For Li2Sn2C3 (R3m), the volume per atom is to be brought to 14.00 Å³, within 0.05 Å³, by choosing the pressure. Calculations with PET-OMat-S in UPET 0.3.1 at different settings settle the question. Calculations are available only at 0, 2, 4 and 6 GPa, so the answer has to be chosen from among these settings.

At 0 GPa, the first run gives a value of 14.37 Å³. The result up to now is too high. It is known that pressure lowers the volume per atom, so the setting should be changed in that sense, and we therefore try 4 GPa, obtaining 13.73 Å³. A straight line through the last two runs reaches the target at about 2.3 GPa. The nearest available setting is 2 GPa, which gives 14.03 Å³. This is within the tolerance, so the search ends here after three runs.

In order of execution, the runs just described are summarised below.

| pressure (GPa) | volume per atom (Å³) |
|---|---|
| 0 | 14.37 |
| 4 | 13.73 |
| 2 | 14.03 |